Question for this entry: at which share of O replaced by S does the lattice parameter c of MgAl2O4 (Cmcm) come to 9.404 Å (within 0.003 Å)? I answer it with SG4 runs in VASP 6.6.1. I can only run the calculations at 0, 2.5, 4.17 and 6.25 %.

Starting at 0 %, I get 9.370 Å. My starting point was already at the end of the range, and the result there was too low. That leaves only one direction to go, so the next run was 4.17 %, which gave 9.406 Å. That matches 9.404 Å within tolerance. Done.